# Setting the volume per atom of Sc2O3 (R3m) by means of strain along [11-20] under uniaxial stress

The task is to find the strain along [11-20] under uniaxial stress at which the volume per atom of Sc2O3 (R3m) reaches 12.125 Å³, within 0.006 Å³. Calculations with PBEsol in SIESTA answer this. Calculations are available only at -2.4, -1.2, 0, +1.2 and +2.4 %.

The search starts at -1.2 %. The result is 12.066 Å³. A result that is too low calls for a change of setting. The change is chosen because stretching a crystal usually gives it more volume. 0 % is taken next. It yields 12.098 Å³. A linear estimate from the last two runs puts the target near +1.0 %. The closest setting that can be used is +1.2 %. The run there gives 12.126 Å³. The tolerance is met. The search took three runs in total.